This entry finds the share of Na replaced by K at which the Young's modulus of NaH (rock salt) reaches 31.67 GPa, within 1.00 GPa. Calculations with PBE in GPAW 26.7.0 supply each value. Runs are possible at 0, 25, 50, 75 and 100 % only.

The first run, at 75 %, gives 28.74 GPa. The result lies below the target. A second run at 25 % shows the direction and gives 37.24 GPa.

A linear estimate from the last two runs puts the target near 58 %. The run at 50 %, the closest setting available, gives 32.23 GPa. The value falls within the tolerance of the target, which ends the search.